Calculations with MACE-MPA-0 in MACE 0.3.16 are used to determine the biaxial strain in the (100) plane at which La2InNi2 (P4/mbm) has a volume per atom of 23.48 Å³, to within 0.03 Å³. Calculations are available only at the following settings: 0, +1.2, +2.4 and +3.6 %.

We begin at 0 %, where the calculation yields 22.80 Å³. The current value is too low, and the physics offers a clear guide here: stretching a crystal usually gives it more volume. Following this, the search turns to +2.4 %, where the value is 23.22 Å³. A straight line through the last two runs reaches the target at about +3.9 %. The nearest available setting is +3.6 %, which gives 23.50 Å³. With the result now inside the tolerance, the search ends. It required three runs in all.

The following table summarizes each of the runs described above, in order of execution.

\begin{tabular}{lr}
\hline
strain (\%) & volume per atom (Å³) \\
\hline
0 & 22.80 \\
2.4 & 23.22 \\
3.6 & 23.50 \\
\hline
\end{tabular}